AlCo (P2_13): finding the right biaxial strain in the (111) plane for a target volume per atom

Take AlCo (P2_13). Which biaxial strain in the (111) plane gives it a volume per atom of 12.606 Å³, to within 0.020 Å³? We'll find out by running PET-OMat-S in UPET. Runs are possible at 0, +1.2, +2.4 and +3.6 %. That's the full list.

We start at 0 %. That gives 12.123 Å³.

Our value is too low. Because stretching a crystal usually gives it more volume, the next step is +1.2 %. It gives 12.278 Å³.

Put a straight line through those two points. The target sits at roughly +3.7 %. We run +3.6 %, the nearest setting, and get 12.609 Å³.

That is inside the tolerance. We end the search after three runs.